Setting the mean nearest-neighbour distance of HfVO4 (Cmmm) by strain along [100] under uniaxial stress

This memo records a search for the strain along [100] under uniaxial stress at which HfVO4 (Cmmm) has a mean nearest-neighbour distance of 1.9481 Å, within 0.0010 Å, using PBEsol in VASP 6.6.1. Runs are available only at the following settings: -0.8, 0, +0.8 and +1.6 %.

Starting at 0 %, the calculation gives 1.9509 Å. Status: too high. Because stretching a crystal usually moves its atoms apart, the search moves to -0.8 %, which yields 1.9449 Å. The results for the adjacent settings -0.8 % and 0 % enclose 1.9481 Å, yet each lies outside the tolerance. The closest result belongs to 0 % and amounts to 1.9509 Å. Joining the two results by a straight line gives an estimate of about -0.37 % for the target.